# A target effective hole mass among crystals that contain indium

Among 12 crystals that contain indium, I looked for one with an effective hole mass of 0.132 mₑ, give or take 0.007 mₑ. Each candidate was calculated separately with PBEsol+D3 in SIESTA 5.4.2.

From earlier calculations we already know the minimum direct gap of every candidate:

| candidate | minimum direct gap (eV) |
|---|---|
| Al2InSb3 (P3m1) | 0.785 |
| AlInAs2 (R3m) | 0.665 |
| In2HgS4 (I-4) | 1.103 |
| AlIn2BN4 (I-4) | 1.638 |
| In2HgSe4 (I-4) | 0.490 |
| AlIn4AsP4 (Cm) | 0.872 |
| AlIn2N3 (P3m1) | 0.394 |
| In4Se3S (C2/m) | 0.404 |
| GaIn3Se3S (P3m1) | 0.330 |
| Al2InAsP2 (I-4m2) | 1.706 |
| In2HgTe4 (I-4) | 0.507 |
| InSe (P6_3/mmc) | 0.301 |

The earlier results for crystals that contain indium point to a trend: a larger minimum direct gap mostly goes along with a larger effective hole mass. That's what guides the choice here.

First up: AlInAs2, with an effective hole mass of 0.119 mₑ. The value falls short, so the search moves to a larger minimum direct gap. Al2InSb3, with 0.785 eV, comes out at 0.127 mₑ. It's within the tolerance, so this is the one. Total: two runs.